Which of 16 crystals of space group P-6m2 reaches a maximum zone-centre phonon frequency without LO shift of 347 cm⁻¹, within 40 cm⁻¹? We compute candidates one by one using vdW-DF-C09 in SIESTA. The table lists the mean nearest-neighbour distance of every candidate, taken from earlier calculations.

<table>
<tr><th>candidate</th><th>mean nearest-neighbour distance (Å)</th></tr>
<tr><td>Al2CuPt</td><td>2.59</td></tr>
<tr><td>GeSiC2</td><td>1.84</td></tr>
<tr><td>ReSnS4</td><td>2.51</td></tr>
<tr><td>AlN</td><td>1.83</td></tr>
<tr><td>AlBPN</td><td>1.85</td></tr>
<tr><td>B2AsN</td><td>1.77</td></tr>
<tr><td>TaNbN2</td><td>2.22</td></tr>
<tr><td>BN</td><td>1.46</td></tr>
<tr><td>In2SeS</td><td>2.61</td></tr>
<tr><td>MoSnS4</td><td>2.52</td></tr>
<tr><td>Al2CuAg</td><td>2.63</td></tr>
<tr><td>YZrHf2</td><td>3.13</td></tr>
<tr><td>LaScO3</td><td>2.22</td></tr>
<tr><td>AlBSbN</td><td>2.02</td></tr>
<tr><td>WMoSe4</td><td>2.55</td></tr>
<tr><td>AlBAsN</td><td>1.89</td></tr>
</table>

Within crystals of space group P-6m2, earlier results show that a larger mean nearest-neighbour distance mostly means a lower maximum zone-centre phonon frequency without LO shift. The search relies on this rule for these crystals only. We start with GeSiC2 and get 928 cm⁻¹. Above target, so a larger mean nearest-neighbour distance is next: MoSnS4 (2.52 Å) gives 421 cm⁻¹. From the last two results, a straight line places the target at a mean nearest-neighbour distance of about 2.62 Å. Al2CuAg, with 2.63 Å, lies closest and yields 297 cm⁻¹. The linear estimate from the last two results points to a mean nearest-neighbour distance near 2.59 Å. The closest remaining candidate is Al2CuPt, at 2.59 Å. Result: 341 cm⁻¹. That matches 347 cm⁻¹, and the search ends with this crystal after four runs.